This section follows a search among 14 crystals of space group C2/c for a minimum direct gap of 6.27 eV, within 0.20 eV, in which the candidates are calculated one at a time with r2SCAN in VASP 6.6.1. It should be said that the structures were not relaxed in these calculations but had been relaxed beforehand with PBE. The mean atomic mass is already known for every candidate and is listed in the table below.

| candidate | mean atomic mass (u) |
|---|---|
| SiO2 | 20 |
| MgGeO3 | 29 |
| GeO2 | 35 |
| AuSbS2 | 96 |
| KSbS2 | 56 |
| CO2 | 15 |
| Nb2O5 | 38 |
| AgAsO3 | 46 |
| Li2ZrO3 | 26 |
| RbBiO2 | 82 |
| LiAuO2 | 59 |
| V2O5 | 26 |
| Si2Ge | 43 |
| Cu2Te | 85 |

Earlier results for crystals of space group C2/c show that those with a higher mean atomic mass mostly have a smaller minimum direct gap. This guides the choice among the candidates. Taking AgAsO3 as the first candidate, we obtain a minimum direct gap of 1.23 eV. Being too low, this points towards a lower mean atomic mass. The candidate CO2, with a mean atomic mass of 15 u, gives 7.68 eV. A straight line through the last two results puts the target at a mean atomic mass of about 22 u. Of the candidates left, SiO2 comes nearest, with 20 u, and it gives 6.21 eV. With this value inside the tolerance, the crystal in question has been found.